I looked for the strain along [001] under uniaxial stress that brings the volume per atom of HfO2 (P4_2/nmc) to 11.179 Å³, within 0.020 Å³, using PBEsol in VASP and trying one setting after another. I should add that I can only run the calculations at 0, +1.5, +3 and +4.5 % and at nothing in between.

The first setting was +1.5 %, with a result of 10.918 Å³. The value so far was too low, and since stretching a crystal usually gives it more volume, the next setting had to lie on the side that corrects this. I chose +3 %, which gave 11.047 Å³. From a linear estimate based on the last two runs, the target should lie near +4.5 %, so I went to the nearest available setting, +4.5 %, and got 11.178 Å³. Since this lies within the tolerance, the search was complete after three runs.